The question is which biaxial strain in the (0001) plane brings the band gap of CaMg2As2 (P-3m1) to 1.954 eV, within 0.010 eV. Calculations with G0W0@PBE in ABINIT 10.8.3 answer it. The geometries are PBEsol-relaxed. Runs are possible only at -0.8, 0, +0.8 and +1.6 %.

At 0 %, the first result is 2.043 eV. Too high. A probe at −0.8 % is needed to find the direction. It yields 2.132 eV. A straight line through the last two runs reaches the target near +0.80 %. The nearest available setting is +0.8 %. It gives 1.955 eV. The result lies within the tolerance. No further runs are needed.